This example searches 9 crystals of space group I-42m for a formation energy of -2.6521 eV/atom, within 0.0700 eV/atom. Using VASP with PBE+D3(BJ), we calculate the candidates one by one. The following table shows the volume per atom of the candidates, as found in earlier calculations.

<table>
<tr><th>candidate</th><th>volume per atom (Å³)</th></tr>
<tr><td>Cu2WS4</td><td>20.4</td></tr>
<tr><td>ZnGa2S4</td><td>20.3</td></tr>
<tr><td>ZnCdHg2I8</td><td>39.1</td></tr>
<tr><td>Be3HgO4</td><td>9.0</td></tr>
<tr><td>Be3CdO4</td><td>8.8</td></tr>
<tr><td>AlPO4</td><td>12.2</td></tr>
<tr><td>ZnBe3O4</td><td>8.0</td></tr>
<tr><td>Li2AlGaI8</td><td>33.7</td></tr>
<tr><td>MgBe3O4</td><td>7.9</td></tr>
</table>

The choice is guided by earlier results for crystals of space group I-42m. In these, a larger volume per atom mostly comes with a higher formation energy. The first candidate is Be3CdO4, with a formation energy of -2.1339 eV/atom. This is too high, so a crystal with a smaller volume per atom comes next: MgBe3O4, with 7.9 Å³. It gives -2.6824 eV/atom. That is close enough to -2.6521 eV/atom, and the search ends with this crystal.